Search among crystals that contain mercury for a target maximum zone-centre phonon frequency without LO shift

Among 11 crystals that contain mercury, one with a maximum zone-centre phonon frequency without LO shift of 258.39 cm⁻¹ (tolerance 10.00 cm⁻¹) is sought. Candidates are calculated one by one using MACE-MPA-0 in MACE 0.3.16. The bulk modulus of each candidate is known from earlier calculations and is listed below.

| candidate | bulk modulus (GPa) |
|---|---|
| Mg3HgSe2S2 (P3m1) | 49.04 |
| Mg3Zn2HgO6 (P3m1) | 109.00 |
| MgZn2HgO4 (Ima2) | 96.49 |
| ZnCdHgS3 (P3m1) | 53.83 |
| HgSiSbN (P3m1) | 63.70 |
| Hg3Te2S (I-4m2) | 38.38 |
| Mg2Hg2TeSe3 (Pm) | 39.51 |
| Mg4CdHgAs4 (Pm) | 48.89 |
| Zn2HgS3 (P3m1) | 59.98 |
| Zn3HgTe2SeS (P3m1) | 42.67 |
| Mg2Hg3Te5 (Imm2) | 35.30 |

Guiding rule, from earlier results for crystals that contain mercury: the bulk modulus and the maximum zone-centre phonon frequency without LO shift mostly rise together, so a higher bulk modulus points to a higher maximum zone-centre phonon frequency without LO shift.

1. Run 1: Mg2Hg3Te5, 229.46 cm⁻¹.
2. The result is too low. Mg2Hg2TeSe3, with a higher bulk modulus (39.51 GPa), follows and gives 236.92 cm⁻¹.
3. Below target. The next candidate, Zn3HgTe2SeS, has a higher bulk modulus of 42.67 GPa and returns 261.89 cm⁻¹.

The value agrees with 258.39 cm⁻¹ within tolerance, which identifies this crystal as the one being searched for.